Which of these 9 crystals that contain nickel has a mean nearest-neighbour distance of 2.47 Å, within 0.01 Å? I calculate the mean nearest-neighbour distance one candidate at a time, with PBEsol in VASP 6.6.1.

Each candidate with its known mean atomic mass:

| candidate | structure | mean atomic mass (u) |
|---|---|---|
| NiGe | R-3m | 65.66 |
| BaNiTeS | Pmm2 | 88.92 |
| Co2Ni2SiGe | Pm | 55.99 |
| ZnNiTe2 | R3m | 94.82 |
| CaCoNiSb2 | I-4m2 | 80.24 |
| TiZn2Ni | Heusler | 59.33 |
| NiN2O6 | Pa-3 | 20.30 |
| CoNi2Pd | R3m | 70.68 |
| Fe2NiRu2 | I4mm | 74.50 |

For crystals that contain nickel, I know from earlier results that the mean nearest-neighbour distance is mostly larger when the mean atomic mass is higher. I pick candidates accordingly.

I start with BaNiTeS. Its mean nearest-neighbour distance comes out at 2.61 Å.

The result is above the target, so the next pick has a lower mean atomic mass. That is CaCoNiSb2, with 80.24 u, and it gives 2.64 Å.

Against expectation, CaCoNiSb2 ends up further from the target. Other things besides the mean atomic mass matter. I carry on. Since the result is too high, we pick a crystal with a lower mean atomic mass, namely CoNi2Pd (70.68 u), and get 2.46 Å.

So this is the one, and I stop here.